The question here is at which volume per atom the pressure of CaS (rock salt) reaches 1.1 GPa, within 0.4 GPa. It is answered with BLYP calculations in VASP. For this question the available runs cover 23.445, 24.2, 24.684 and 25.167 Å³ only.

The first run, at 23.445 Å³, gives 1.9 GPa.

Given that a smaller volume means a higher pressure, a result that is too high calls for a move toward 24.684 Å³. The run there gives -0.9 GPa.

Since the target falls between the values found at 23.445 Å³ and at 24.684 Å³, 24.2 Å³ is tried next. It gives 0.1 GPa.

Although 23.445 Å³ and 24.2 Å³ are adjacent settings whose results enclose the target of 1.1 GPa, neither falls within the tolerance, so the search finds no match. Of the two, 23.445 Å³ comes closest at 1.9 GPa. A linear interpolation between them suggests the target would be reached near 23.78 Å³.